Screening crystals of space group P3m1 that contain selenium by mean nearest-neighbour distance

We searched 10 crystals of space group P3m1 that contain selenium for a mean nearest-neighbour distance of 2.96 Å (tolerance 0.01 Å), calculating one candidate after another with PBE+D3(BJ) in GPAW 26.7.0.

Known values of the mean atomic mass for the candidates are as follows.

| candidate | mean atomic mass (u) |
|---|---|
| Al4TeSe2S | 53 |
| HfWSe3S | 105 |
| Mo4TeSe3S4 | 73 |
| GaCuSeS | 61 |
| HfV4Se5S5 | 62 |
| ZrHfSeS3 | 74 |
| GeSn3Se4S4 | 73 |
| Bi6TeSe5 | 148 |
| NbW3Se6S2 | 99 |
| Li4Ga4Se7S | 56 |

The choice is guided by earlier results for crystals of space group P3m1 that contain selenium: in these, a higher mean atomic mass usually comes with a larger mean nearest-neighbour distance.

First up is GaCuSeS: its mean nearest-neighbour distance comes out at 2.33 Å. Below the target, hence a higher mean atomic mass: Bi6TeSe5, with 148 u, gives 2.96 Å. That identifies the crystal sought, and no further candidates are needed.